### Among crystals of space group Pmmn, a crystal with the wanted minimum direct gap

Out of 10 crystals of space group Pmmn, we want the one with a minimum direct gap of 2.7 eV within 0.1 eV. The minimum direct gap comes from r2SCAN calculations in GPAW 26.7.0, done candidate by candidate.

Earlier calculations give the formation energy for each candidate, as listed below.

| candidate | formation energy (eV/atom) |
|---|---|
| Mg2SeS | -1.57 |
| Cs3AgGe4 | -0.27 |
| Cd2SeS | -0.69 |
| Nb2O5 | -2.93 |
| Ta2O5 | -3.07 |
| Cs3AuGe4 | -0.35 |
| Cs3CuGe4 | -0.26 |
| K3AuGe4 | -0.31 |
| ZnSnO2 | -1.14 |
| RbAlF4 | -3.62 |

To pick candidates we lean on earlier results for crystals of space group Pmmn: those with a higher formation energy mostly have a smaller minimum direct gap.

We begin with Nb2O5 and obtain 3.4 eV. Above target, so we go to ZnSnO2, whose formation energy is higher at -1.14 eV/atom. Result: 1.6 eV. To bring the value up we choose a lower formation energy: Mg2SeS has -1.57 eV/atom and gives 2.7 eV. This is close enough to the target of 2.7 eV, and the search ends with this crystal after three runs.